Finding the shear strain between [010] and [001] that gives AlGaSbP (Pmm2) a chosen mean nearest-neighbour distance

The goal is to find the shear strain between [010] and [001] that gives AlGaSbP (Pmm2) a mean nearest-neighbour distance of 2.441 Å, within 0.001 Å. Calculations with PET-OMAD-S in UPET are used for this. Runs are possible only at the following settings: 0, +2.25, +4.5 and +6.75 %.

I started at 0 %. This gives 2.459 Å. A value above the target at the end of the range leaves only one direction open. The run with +2.25 % comes next and gives 2.452 Å. The last two runs define a straight line. This line reaches the target at roughly +5.8 %. The run at the nearest setting, +6.75 %, gives 2.440 Å. This value is close enough to 2.441 Å. No further runs are needed.

The table below lists all runs described above, in the order they were made.

```
strain (%)  mean nearest-neighbour distance (Å)
0                                         2.459
2.25                                      2.452
6.75                                      2.440
```